**Workflow record: volume per atom of ZnHgS2 (P3m1) controlled by biaxial strain in the (11-20) plane**

At which biaxial strain in the (11-20) plane would the volume per atom of ZnHgS2 (P3m1) come to 22.55 Å³, within 0.03 Å³? This was determined by Stillinger-Weber calculations in LAMMPS 22 Jul 2025. Runs were possible only at the following settings: 0, +1, +2 and +3 %.

A first calculation was made at 0 %. The result was 22.33 Å³.

At this point the result was too low. It is known that stretching a crystal usually gives it more volume. The search therefore moved to +1 %, which gave 22.55 Å³. This met the tolerance, and no further runs were needed. In total, two runs were made.